Target band gap: a search over crystals of space group P6_3/mmc that contain hydrogen

This section looks for a band gap of 1.418 eV among 11 crystals of space group P6_3/mmc that contain hydrogen, with a tolerance of 0.100 eV. Calculations use PBE in VASP 6.6.1 and are done one by one.

Known values of the mean atomic mass for all candidates:

```
candidate	mean atomic mass (u)
CaHCl	25.5
SrReH9	25.7
CrHI	60.0
LaNiSnH2	63.7
RbH	43.2
VHI	59.6
BaNaPdH3	45.0
BaLiPdH3	42.3
CaHBr	40.3
TiHI	58.6
NiHI	62.2
```

Among crystals of space group P6_3/mmc that contain hydrogen, earlier results link a higher mean atomic mass to a smaller band gap in most cases. We use this to choose.

We start with SrReH9, which gives 3.688 eV. To bring the value down, a crystal with a higher mean atomic mass is chosen. This is BaNaPdH3 (45.0 u), which gives 1.392 eV. This is the crystal sought. The search ends after two runs.